### Finding the pressure at which CoNi (P4/mmm) reaches a target lattice parameter a

We look for the pressure at which CoNi (P4/mmm) has a lattice parameter a of 2.469 Å. A difference of 0.003 Å is allowed. The runs use MEAM in LAMMPS 22 Jul 2025. The available settings are 0, 5, 10 and 15 GPa. Runs at any other setting are not possible.

The first setting is 0 GPa. It gives 2.497 Å. With the value too high, and knowing that pressure usually shortens the lattice parameters, we choose 5 GPa. This run gives 2.478 Å. Still not there. We continue in the same direction to 15 GPa, which gives 2.446 Å. By a straight line through the last two runs, the target lies near 7.8 GPa. The nearest setting is 10 GPa. It yields 2.461 Å. No setting meets the target. The target of 2.469 Å lies between the results for 5 GPa and 10 GPa, which are neighbours. Neither result is within the tolerance. The closest is 10 GPa, with 2.461 Å. A straight line between the two results reaches 2.469 Å at about 7.6 GPa.